Locating a chosen minimum direct gap within crystals of three elements

I looked for a crystal among 10 crystals of three elements with a minimum direct gap of 3.503 eV, within 0.100 eV, calculating the minimum direct gap for one candidate at a time with PBE in GPAW 26.7.0.

From earlier calculations, I have the following values of formation energy for the candidates.

```
candidate,formation energy (eV/atom)
Al3AsP2 (Imm2),-0.5824
BaLi2Se2 (I4/mmm),-1.5470
CdPbSe2 (R3m),-0.4791
TaBiO4 (I4_1/a),-2.1507
TaBiO4 (I4_1/amd),-2.0706
Mg2PCl (R3m),-0.8785
BaHCl (P4/nmm),-1.6105
CsReO4 (I4_1/amd),-1.9501
MnCdS2 (I-42d),-0.6300
Sc2GeSe4 (I-4m2),-1.2038
```

Earlier results for crystals of three elements show that those with a higher formation energy mostly have a smaller minimum direct gap. I used this to guide the choice of the next candidate.

Starting with Mg2PCl, I obtain 0.286 eV. Because this is too low, I picked TaBiO4 (I4_1/a) next, with a lower formation energy (-2.1507 eV/atom). The calculation yields 3.569 eV. This crystal is therefore the one I was looking for.